### Finding a crystal with a given maximum zone-centre phonon frequency without LO shift among crystals that contain tin

In this example we search among 12 crystals that contain tin. The goal is a maximum zone-centre phonon frequency without LO shift of 799.34 cm⁻¹, within 30.00 cm⁻¹. We run MACE-MPA-0 calculations in MACE, one candidate after another. We already know the bulk modulus for every candidate from earlier calculations. Here they are.

```
candidate            bulk modulus (GPa)
Ge5SnN8 (R-3m)                      193
Sn5C3 (P-43m)                       103
Zr10AlSnPb6 (P-31m)                 108
Si7GeSnC7 (P3m1)                    160
Ni6PtSn (P4/mmm)                    188
CoAg2Sn (F-43m)                     100
InNiAuSn (P3m1)                      83
CdSnAsP (R3m)                        45
Zr2GeSnO8 (Cmm2)                    182
HfSnTe4 (I-4)                        10
Si5GeSnC5 (P3m1)                    143
Zn3CdSn2O8 (Imm2)                   135
```

Earlier results for crystals that contain tin show a trend. Those with a higher bulk modulus mostly have a higher maximum zone-centre phonon frequency without LO shift. We use this to guide our choice.

Let us begin with CdSnAsP. Its maximum zone-centre phonon frequency without LO shift is 306.75 cm⁻¹. This falls short of the target. Next we look for a higher bulk modulus. We take Si7GeSnC7, whose bulk modulus is 160 GPa. It yields 827.61 cm⁻¹. This crystal is the one we wanted. The search ends after two runs.